Among 8 crystals of space group P-4m2 that contain fluorine, a crystal is sought whose maximum zone-centre phonon frequency without LO shift is 675.4 cm⁻¹, within 20.0 cm⁻¹. Each candidate is calculated in turn with PET-MAD-S 1.6, using UPET 0.3.1. From earlier calculations, the candidates have the following values of bulk modulus.

| candidate | bulk modulus (GPa) |
|---|---|
| Y3Si2F | 69.88 |
| Ba2CdSe2F2 | 46.12 |
| Co2NF | 149.05 |
| Ni2NF | 152.68 |
| Sr2CdSe2F2 | 53.59 |
| Cu2NF | 113.71 |
| Ca2CdSe2F2 | 59.06 |
| ZrHfN2F2 | 222.83 |

Earlier results for crystals of space group P-4m2 that contain fluorine show that those with a higher bulk modulus mostly have a higher maximum zone-centre phonon frequency without LO shift. This guides the choice of candidates. The search begins with Co2NF. Its maximum zone-centre phonon frequency without LO shift is calculated as 798.0 cm⁻¹. The result exceeds the target, so the search turns to a lower bulk modulus. With Cu2NF, whose bulk modulus is 113.71 GPa, the value is 664.0 cm⁻¹. With the target at 675.4 cm⁻¹, this result is close enough, and the search concludes with this crystal.